**Tuning the transverse strain of Ti2TaNbAl12 (Pmmm) by strain along [100] under uniaxial stress**

At which strain along [100] under uniaxial stress does the transverse strain of Ti2TaNbAl12 (Pmmm) reach −0.49 %, within 0.05 %? I answer this question with calculations using PBEsol in VASP. Calculations are available only at the following settings: -2, -1, +1 and +2 %.

A first calculation at +1 % yields −0.25 %. The search has so far produced a value that is too high. As a crystal that is stretched in one direction usually shrinks across it, the setting to try next is +2 %. Its result is −0.49 %. With this result inside the tolerance, no further runs are needed. The search took two runs.